## The mean nearest-neighbour distance of ZrHfGe2O8 (I-4) as a function of biaxial strain in the (001) plane

The goal is a mean nearest-neighbour distance of 1.864 Å for ZrHfGe2O8 (I-4), with a tolerance of 0.002 Å. We vary the biaxial strain in the (001) plane and calculate each case with SevenNet-0 in SevenNet. Only a fixed set of settings can be run: -2, -1, 0, +1 and +2 %.

A first calculation at 0 % gives 1.854 Å. Here the result is too low. Since stretching a crystal usually moves its atoms apart, we can tell where to look rather than guess. The next run uses +1 %, and it yields 1.864 Å. The result lies within the tolerance, so no further runs are needed.